Search over pressure for a chosen longitudinal speed of sound of Ge (diamond)

I want the pressure at which Ge (diamond) has a longitudinal speed of sound of 5.397 km/s, to within 0.020 km/s. The runs are PBEsol calculations in VASP 6.6.1. My calculations are restricted to 0, 1.5, 3, 4.5 and 6 GPa, so the answer has to come from those runs.

Run 1, at 0 GPa, gives 4.991 km/s. Result of the first run too low, and that run used the extreme setting at its end of the range. So I can only move one way. 1.5 GPa gives 5.107 km/s. The value moved toward the target without reaching it, so I continue to 3 GPa and get 5.216 km/s. Taking the last two points as a straight line puts the target at roughly 5.5 GPa, so I go to 6 GPa, the nearest setting. It gives 5.400 km/s. Close enough to 5.397 km/s. I stop the search after four runs.